## Matching a required minimum direct gap within crystals of two elements

This search targets a minimum direct gap of 3.9 eV, within 0.2 eV, among 12 crystals of two elements. Each candidate is calculated separately with r2SCAN in GPAW. The structures used here were obtained from an earlier relaxation with PBEsol.

The following table gives the known mean atomic mass of every candidate.

| candidate | structure | mean atomic mass (u) |
|---|---|---|
| Si3N4 | Fd-3m | 20 |
| SnC | P6_3mc | 65 |
| SiO2 | P4_2/mnm | 20 |
| SiO2 | Cc | 20 |
| SnC | zinc blende | 65 |
| Ta2O5 | Cmmm | 63 |
| Si5Ge3 | P-4m2 | 45 |
| CdSe | zinc blende | 96 |
| Mg2Si | antifluorite | 26 |
| SiGe | Pm | 50 |
| AlP | zinc blende | 29 |
| NaP3 | R-3m | 29 |

For crystals of two elements, a smaller minimum direct gap has mostly been found together with a higher mean atomic mass, and the selection relies on this.

First, SnC (zinc blende) is calculated, yielding 1.1 eV. The value is too low. Next comes AlP, with a lower mean atomic mass of 29 u, giving 4.0 eV. The search concludes with this crystal, which matches the target.